## Finding the biaxial strain in the (110) plane that gives BaNa2BrN (P4/mmm) a desired mean nearest-neighbour distance

To find out which biaxial strain in the (110) plane gives BaNa2BrN (P4/mmm) a mean nearest-neighbour distance of 2.6725 Å, within 0.0010 Å, we carry out a series of PBEsol calculations in VASP. Calculations are available only at the following settings: 0, +1, +2 and +3 %.

A first calculation at +1 % yields 2.6579 Å. The value so far is too low. Since stretching a crystal usually moves its atoms apart, the next setting to try is +3 %, which gives 2.6727 Å. The result lies within the tolerance of the target value, so no further runs are needed.